Candidates: 10 crystals of space group Fddd. Target band gap 4.985 eV ± 0.100 eV. One calculation per candidate, PBE, VASP. From earlier calculations, formation energy is already available for each candidate:

| candidate | formation energy (eV/atom) |
|---|---|
| Rb2Pd3S4 | -0.74 |
| K2VAgS4 | -0.96 |
| Mn2CdO4 | -1.53 |
| K2TaAgS4 | -1.04 |
| ZrSn2 | -0.43 |
| HfSi2 | -0.51 |
| TiSi2 | -0.56 |
| InHO | -0.69 |
| K2Na2GeSe4 | -0.95 |
| Na2SO4 | -1.82 |

The choice of candidates relies on earlier results for crystals of space group Fddd, in which a higher formation energy has mostly come with a smaller band gap. Run 1, ZrSn2: band gap 0.000 eV. This is too low, so the next candidate has a lower formation energy: Na2SO4, with -1.82 eV/atom. It gives 4.951 eV. This is the crystal sought. Search closed.